This search looks for the pressure that gives CrAl3O6 (R3) a density of 4.21 g/cm³. The tolerance is 0.01 g/cm³. Each run uses PBE in Quantum ESPRESSO. The search is limited to 0, 1.5, 3 and 6 GPa. Runs cannot be made at any other setting.

First run: at 3 GPa, the value is 4.23 g/cm³.

So far the result is too high. Since pressure raises the density, the search moves to 0 GPa. That run gives 4.18 g/cm³.

A linear estimate from the last two runs points to about 1.8 GPa. The closest setting that can be used is 1.5 GPa. The result there is 4.21 g/cm³.

That is close enough to 4.21 g/cm³. No further runs are needed.

The following table gathers every run from the text. Each appears in the order it was made.

| pressure (GPa) | density (g/cm³) |
|---|---|
| 3 | 4.23 |
| 0 | 4.18 |
| 1.5 | 4.21 |